This search examines 11 crystals that contain iodine for a volume per atom of 24.503 Å³, with a tolerance of 0.700 Å³. Each candidate is calculated individually with PBEsol, using VASP 6.6.1. The following table gives the known mean atomic mass for every candidate.

| candidate | structure | mean atomic mass (u) |
|---|---|---|
| Rb2IBrO6 | Cm | 47.4 |
| BaCaI2F2 | R3m | 78.2 |
| CsRbInAgI6 | F-43m | 120.2 |
| TlGeI3 | cubic perovskite | 131.5 |
| Ca2BiI | P3m1 | 104.0 |
| CuAg3I4 | P-43m | 111.8 |
| NaInI2O6 | Pc | 48.8 |
| LiAuI2 | R3m | 114.4 |
| Na2PIO8 | P3 | 27.7 |
| K4ICl3 | Pm-3m | 48.7 |
| KCdI2Br | P4/mmm | 97.0 |

For crystals that contain iodine, earlier results indicate that the volume per atom is mostly larger where the mean atomic mass is higher. This trend is used to choose the next candidate.

The search begins with CuAg3I4, which gives 31.533 Å³. This is too high, so a crystal with a lower mean atomic mass is taken next. The choice is BaCaI2F2, with a mean atomic mass of 78.2 u, and it gives 29.097 Å³. The value is above the target. A lower mean atomic mass is therefore sought, and NaInI2O6 (48.8 u) is calculated next, giving 21.482 Å³. No untried candidate has a mean atomic mass between 48.8 u and 78.2 u, which is the range indicated by the results so far and by the rule guiding the search. The search is therefore closed after three runs. The closest result was 21.482 Å³, for NaInI2O6.